Looking through crystals of space group P4mm for a set value of elastic constant C33

We have 14 crystals of space group P4mm and want the one whose elastic constant C33 is 228.70 GPa, give or take 20.00 GPa. Using PET-OMat-S in UPET 0.3.1, we compute the elastic constant C33 candidate by candidate.

Here is the mean nearest-neighbour distance for each candidate, taken from earlier calculations.

```
candidate      mean nearest-neighbour distance (Å)
CaAl2Si2                                    2.6216
CaIn2Si2                                    2.8093
Ti2Al2Ni2CuRu                               2.5750
CaGa2Si2                                    2.6481
Mn3Fe3Sn2                                   2.6787
TaNbV2CN3                                   2.1391
Cu2GeAsP                                    2.4971
HfV2WN2                                     2.1199
TaCr2WN2                                    2.0819
MnCoNi3Pd3                                  2.5619
CoNi2Cu                                     2.4681
MnFe6CoPt2                                  2.5129
TiAlIrRu                                    2.6260
WMoSi2Ge2                                   2.6447
```

Earlier results give a guide for crystals of space group P4mm: when the mean nearest-neighbour distance is larger, the elastic constant C33 is mostly lower. Starting with Cu2GeAsP, we get 73.89 GPa. The value is too low. Going to a smaller mean nearest-neighbour distance, the next candidate is TaNbV2CN3 at 2.1391 Å, giving 454.47 GPa. Since the result is above the target, we pick CoNi2Cu, with a larger mean nearest-neighbour distance of 2.4681 Å. Result: 241.81 GPa. So this is the crystal we wanted, and the search ends here.